VW3 (Cmmm): finding the biaxial strain in the (010) plane that gives the wanted mean nearest-neighbour distance

For VW3 (Cmmm), which biaxial strain in the (010) plane gives a mean nearest-neighbour distance of 2.6938 Å? A result within 0.0020 Å counts. We find out with r2SCAN in the unnamed plane-wave code. Keep the available settings in mind. They are 0, +0.8, +1.6 and +2.4 %, and nothing in between.

First run: at 0 %, we get 2.6626 Å.

With the value too low, we look to what we know: stretching a crystal usually moves its atoms apart. This points to +1.6 %, which gives 2.6948 Å. The search ends here, after two runs, since this result meets the target within the tolerance.